To find the biaxial strain in the (001) plane for which the maximum atomic spin moment of Mg4CoNiIr10B4 (P4/m) equals 1.659 μB within 0.010 μB, we run a series of PBEsol calculations in the unnamed plane-wave code. We can run calculations at -3.6, -2.4, -1.2 and 0 %, and at no other settings.

The first run, at 0 %, gives 1.783 μB. With the first run already at an end of the range and its value too high, there was just one direction left to go. Moving that way to -1.2 % gave 1.724 μB. A straight line through the last two runs reaches the target at about -2.5 %. The nearest available setting is -2.4 %, which gives 1.654 μB. This meets the tolerance, and the search ends here, having taken three runs in total.